### Selecting a crystal from the crystals with the zinc-blende structure by its elastic constant C12

To find a crystal among 8 crystals with the zinc-blende structure with an elastic constant C12 of 38.82 GPa (within 3.00 GPa), candidates were calculated one after another at the PBE+D3(BJ) level using VASP.

Earlier calculations provide the formation energy for every candidate, as summarized below.

```
candidate  formation energy (eV/atom)
CdS                            −0.673
CdTe                           −0.349
ZnS                            −0.867
ZnO                            −1.441
GaAs                           −0.309
ZnSe                           −0.655
GaN                            −0.562
ZnTe                           −0.381
```

Earlier results for crystals with the zinc-blende structure show that those with a higher formation energy mostly have a lower elastic constant C12. This guides the choice among the candidates.

For the first candidate, CdS, the calculation gives 53.95 GPa. As the result is too high, GaN was taken next because of its higher formation energy, −0.562 eV/atom, and it gives 138.26 GPa. The value for GaN departs further from the target, against the expected trend, so the formation energy is evidently not the only factor. Being too high, this led us to a candidate with a higher formation energy, namely CdTe (−0.349 eV/atom), for which the calculation gives 35.36 GPa. On a linear estimate from the two most recent results, the target corresponds to a formation energy near −0.356 eV/atom. The closest remaining candidate is ZnTe, at −0.381 eV/atom. Its result is 39.59 GPa. With 39.59 GPa, ZnTe meets the target of 38.82 GPa, after four runs.